Which of the 8 crystals that contain arsenic has a formation energy of −0.2854 eV/atom, give or take 0.0700 eV/atom? I checked one candidate at a time with PBEsol calculations in GPAW 26.7.0. For each candidate, the volume per atom is known from previous calculations:

| candidate | structure | volume per atom (Å³) |
|---|---|---|
| CaAlAsO | P6_3mc | 18.41 |
| TaNb2AsO10 | Pm | 13.25 |
| Nb6AsC5 | P-31m | 12.01 |
| Ta3Si4As2 | C222 | 14.93 |
| Ga6SbAs5 | P31m | 23.86 |
| BaAs2 | P6/mmm | 27.63 |
| Ag2PbAsI | P3m1 | 26.75 |
| Zn2SnPbSb2As2 | C2 | 28.46 |

The guide here was a trend from earlier results for crystals that contain arsenic, in which a larger volume per atom mostly comes with a higher formation energy.

CaAlAsO came first and gave −1.8568 eV/atom. The value was below the target. Going to a larger volume per atom meant Zn2SnPbSb2As2, at 28.46 Å³, which gave −0.0002 eV/atom. Drawing a straight line through the last two points suggests a volume per atom of roughly 26.92 Å³. The closest remaining candidate is Ag2PbAsI, at 26.75 Å³, which gave −0.1094 eV/atom. Going by a straight line through the last two results, a volume per atom of about 23.99 Å³ should hit the target. That made Ga6SbAs5, with 23.86 Å³, the next choice, and it gave −0.2604 eV/atom. This one fits, and the search ended after four runs.